Choosing the strain along [001] under uniaxial stress for a target density in HfWO4 (Cmmm)

The task is to find the strain along [001] under uniaxial stress at which the density of HfWO4 (Cmmm) reaches 9.689 g/cm³, within 0.004 g/cm³. We answer this with PBE calculations in VASP. The settings we are able to run are -3, -2, -1 and 0 %, and no others.

At −3 %, our first calculation gives 9.773 g/cm³.

It helps to remember that stretching a crystal usually lowers its density. Our value is too high, so −1 % is the next setting on the right side, and it gives 9.716 g/cm³.

A straight line through the last two runs reaches the target at about −0.1 %. The nearest setting available is 0 %, which gives 9.690 g/cm³.

That is close enough to 9.689 g/cm³, and the search ends after three runs.